The target is a pressure of -1.30 GPa for ZnSe (zinc blende), with a tolerance of 0.08 GPa. The setting varied is the biaxial strain in the plane normal to [001]. Each run uses PBE in the unnamed code. Only the settings -3, -2.5, -2, -1.5, -1, -0.5, +0.5, +1, +1.5, +2, +2.5 and +3 % were available for the runs.

The starting point is +1.5 %. It gives -0.70 GPa. The value obtained so far is too high. Since stretching a crystal lowers the pressure in it, the search moves to +2.5 %. This run gives -1.14 GPa.

A linear estimate from the last two points puts the target near +2.86 %. We run at +3 %, the closest setting available. The result is -1.34 GPa. This value meets the target of -1.30 GPa within the tolerance. The search is complete.